**Screening single layers that contain nitrogen for a target band gap**

We search 11 single layers that contain nitrogen for one with a band gap of 4.625 eV, give or take 0.200 eV, running LDA in GPAW 26.7.0 for one candidate at a time. Below, the table gives each candidate with its mean nearest-neighbour distance from earlier calculations.

| candidate | mean nearest-neighbour distance (Å) |
|---|---|
| VIN | 2.210 |
| Al3BN4 | 1.609 |
| BN | 1.436 |
| AlBN2 | 1.525 |
| B2PN | 1.548 |
| AlN | 1.789 |
| ZrHfI2N2 | 2.420 |
| TaIN | 2.317 |
| AlB3N4 | 1.487 |
| NbIN | 2.316 |
| B3P2N | 1.581 |

For single layers that contain nitrogen, earlier results link a larger mean nearest-neighbour distance to a smaller band gap in most cases. That guides which candidate comes next.

The calculation for B2PN, our first pick, gives 1.559 eV.

The result lies below the target. Next is BN, whose mean nearest-neighbour distance is smaller (1.436 Å), and it yields 4.616 eV.

This crystal is the one the search looks for, so it stops here.